### Share of Se replaced by S needed for a given lattice parameter a in NbPtTe2Se2 (single layer)

At what share of Se replaced by S is the lattice parameter a of NbPtTe2Se2 (single layer) equal to 3.7000 Å, within 0.0040 Å? PET-MAD-S 1.6 calculations in UPET 0.3.1 give the answer. The available settings are 0, 50, 75 and 100 %, and no others can be run.

A run at 75 % yields 3.6367 Å. The value is below the target. With one run the direction is unknown, so a second run follows at 0 %. It gives 3.7013 Å. Close enough to the target. Search finished after two runs.